### Tuning the product of resistivity and mean free path of Sn (I4_1/amd) by pressure

The aim was to find the pressure at which Sn (I4_1/amd) attained a product of resistivity and mean free path of 8.36 ×10⁻¹⁶ Ω m² within 0.02 ×10⁻¹⁶ Ω m². Calculations were performed with r2SCAN in the unnamed plane-wave code. Only the settings 0, 2, 4, 6 and 8 GPa were available for the calculations.

The search began at 8 GPa, which gave 8.26 ×10⁻¹⁶ Ω m².

With the first result too low at an end of the available range, all remaining candidates lay on a single side. 4 GPa was tried next and gave 8.36 ×10⁻¹⁶ Ω m².

This met the target of 8.36 ×10⁻¹⁶ Ω m² within the tolerance, completing the search after two runs.